We want to know at which biaxial strain in the (11-20) plane the volume per atom of InTlP2 (R3m) comes to 26.8 Å³, allowing a deviation of 0.1 Å³. Calculations with PBE in the unnamed code give the answer. The runs can only be made at the following settings: -2, -1, 0, +1 and +2 %.

At 0 %, the first run gives a value of 27.5 Å³.

We know that stretching a crystal usually gives it more volume. With the current value too high, this points to −2 % as the next setting, which gives 26.8 Å³. Since this is close enough to 26.8 Å³, the search is complete.